Calculations with MACE-MPA-0 in MACE are used to find the strain along [111] under uniaxial stress at which the volume per atom of GaIn3As4 (P-43m) comes to 28.296 Å³, to within 0.020 Å³. Calculations are available only at -0.8, 0, +0.8 and +1.6 %.

A first calculation at 0 % yields 28.231 Å³. Stretching a crystal usually gives it more volume, as is known. As the value so far is too low, the search continues with +1.6 %, which produces 28.465 Å³.

On a linear estimate from the last two points, the target would be met at about +0.44 %. A run at +0.8 %, the nearest setting available, gives 28.347 Å³. The target of 28.296 Å³ lies between the results for 0 % and +0.8 %, which are neighbouring settings, but neither result is within the tolerance. The closer of the two is +0.8 %, with 28.347 Å³. Linear interpolation between the two results reaches the target at about +0.45 %.

A complete list of the runs, in the order in which they were made, is given in the table below.

\begin{tabular}{lr}
\hline
strain (\%) & volume per atom (Å³) \\
\hline
0 & 28.231 \\
1.6 & 28.465 \\
0.8 & 28.347 \\
\hline
\end{tabular}